# The Debye temperature of crystals that contain tellurium: a targeted screening

The task is to find, among 9 crystals that contain tellurium, a crystal with a Debye temperature of 157 K to within 6 K. Each candidate is calculated in turn with Stillinger-Weber in LAMMPS. For each candidate, the mean atomic mass is already available, as shown in the following table.

| candidate | mean atomic mass (u) |
|---|---|
| Zn4Te3Se (Pmm2) | 90 |
| Zn5Te4Se (I-4) | 92 |
| Hg5Te4Se (R3m) | 159 |
| Zn5HgTe6 (Pm) | 108 |
| Cd4Hg2Te3Se3 (P3m1) | 123 |
| ZnHg7Te5Se3 (R3m) | 147 |
| Zn4TeSeS2 (P-42m) | 67 |
| Zn4TeS3 (Amm2) | 61 |
| Zn4Te3Se (P-43m) | 90 |

Among crystals that contain tellurium, a higher mean atomic mass has mostly gone with a lower Debye temperature in earlier results, which helped direct the search. We begin with Cd4Hg2Te3Se3, which gives 191 K. This is too high, so a crystal with a higher mean atomic mass comes next: ZnHg7Te5Se3, whose mean atomic mass is 147 u. It gives 153 K. This is the crystal that was sought, and the search ends here.